Candidates among crystals of four elements for a chosen maximum zone-centre phonon frequency without LO shift

Among 14 crystals of four elements, one with a maximum zone-centre phonon frequency without LO shift of 843 cm⁻¹ (tolerance 20 cm⁻¹) is sought. The maximum zone-centre phonon frequency without LO shift is calculated candidate by candidate using PET-OMat-S in UPET 0.3.1.

The mean nearest-neighbour distance of each candidate, known from earlier calculations, is listed below.

```
candidate,structure,mean nearest-neighbour distance (Å)
Si3Ge2SnN8,C2/m,1.869
NaLaVO4,I4mm,2.058
Zn2Be2SeS3,P3m1,2.210
AlIn2BiAs2,Cm,2.614
MgHgPBr,R3m,2.526
CaAl2GeO6,Fm-3m,2.029
TiCoNiSi3,R3m,2.344
VSi2SnC2,P3m1,2.050
K3Bi2SbO9,P4/mmm,2.250
Cs4AgRhC4,P-3m1,2.267
NbAlSn2O6,P4/mmm,2.086
NbAgIrMo,Pmm2,2.813
HfV2WN2,P4mm,2.120
KTi2FeO6,P4/mmm,2.088
```

Earlier results for crystals of four elements show that those with a larger mean nearest-neighbour distance mostly have a lower maximum zone-centre phonon frequency without LO shift, which guides the choice of candidate.

Starting with HfV2WN2, the result is 625 cm⁻¹.

This is too low, so a crystal with a smaller mean nearest-neighbour distance is tried next: CaAl2GeO6, whose mean nearest-neighbour distance is 2.029 Å. It gives 764 cm⁻¹.

Since this lies below the target, the next candidate is Si3Ge2SnN8, with a smaller mean nearest-neighbour distance of 1.869 Å. It gives 833 cm⁻¹.

That matches the target of 843 cm⁻¹, and the search stops after three runs.